This section shows how to search a set of 15 arsenic-doped crystals that contain phosphorus for a gap between filled and empty levels of 1.55 eV, within 0.20 eV. The gap between filled and empty levels of each candidate is calculated in turn with PBE in VASP 6.6.1. We start from earlier calculations, which provide the distance to the site's neighbours of each candidate. The following table summarizes them.

| candidate | crystal structure | defect | mean distance to neighbours (Å) |
|---|---|---|---|
| Al3In3Sb4P2 | P3m1 | As-doped, cell of 36 atoms | 2.7017 |
| LiPSe2 | Cc | As-doped, +2.4% biaxial strain in the (100) plane, cell of 32 atoms | 2.3491 |
| CdSnSbP | R3m | As-doped, cell of 28 atoms | 2.6643 |
| Ga3In2P5 | Imm2 | As-doped, cell of 30 atoms | 2.4905 |
| Ba3Zn3P2TeO14 | P321 | As-doped, cell of 46 atoms | 1.7230 |
| AlGaIn4P6 | Pm | As-doped, cell of 24 atoms | 2.5760 |
| AlP | zinc blende | As-doped, cell of 32 atoms | 2.4545 |
| AlGa2B2P5 | R3m | As-doped, cell of 30 atoms | 2.3764 |
| Li3PO4 | Pmn2_1 | As-doped, cell of 32 atoms | 1.7221 |
| GaPO4 | I-4 | As-doped, cell of 30 atoms | 1.7153 |
| Mg3P2 | Ia-3 | As-doped, cell of 40 atoms | 2.6511 |
| TlSbPF | R3m | As-doped, cell of 28 atoms | 2.4267 |
| SiP | – | As-doped, sheet, cell of 36 atoms | 2.3912 |
| In4SbP3 | P-43m | As-doped, cell of 32 atoms | 2.6915 |
| NbP | I4_1md | As-doped, −2% biaxial strain in the (001) plane, cell of 36 atoms | 2.5677 |

It helps to know a trend seen in earlier results for arsenic-doped crystals that contain phosphorus: a larger distance to the site's neighbours usually comes with a smaller gap between filled and empty levels. We rely on this trend when picking candidates.

Our starting candidate is As-doped AlGaIn4P6, whose gap between filled and empty levels is found to be 0.75 eV. Since the value is too low, the next candidate should have a smaller distance to the site's neighbours. We take As-doped SiP (2.3912 Å) and find 1.85 eV. The last two results define a straight line, which reaches the target at a distance to the site's neighbours of approximately 2.4416 Å. The remaining candidate nearest to this is As-doped AlP, with 2.4545 Å, and it gives 1.54 eV. This crystal meets the target within the tolerance, which concludes the search.